Using PET-OMAD-S in UPET, we determine the pressure at which Zn3P2 (Ia-3) attains a density of 5.047 g/cm³, to within 0.050 g/cm³. We compute this quantity only at 0, 5, 10, 15 and 20 GPa.

We start at 0 GPa and obtain 4.783 g/cm³. With the current value too low, we turn to 5 GPa, because pressure raises the density. This run yields 5.058 g/cm³. The value at 5 GPa, 5.058 g/cm³, satisfies the target, so we stop after two runs.